## ScAl2InO6 (P-3m1): lattice parameter a as controlled by pressure

Using PBEsol in SIESTA, the pressure was adjusted from run to run to bring the lattice parameter a of ScAl2InO6 (P-3m1) to 3.227 Å, within 0.002 Å. The available settings are limited to 0, 3, 6 and 9 GPa.

Starting at 9 GPa, the value obtained is 3.212 Å. It is known that pressure usually shortens the lattice parameters. As the value at this point was too low, 6 GPa was chosen next and returned 3.227 Å. That lies close enough to 3.227 Å, and the search stops after two runs.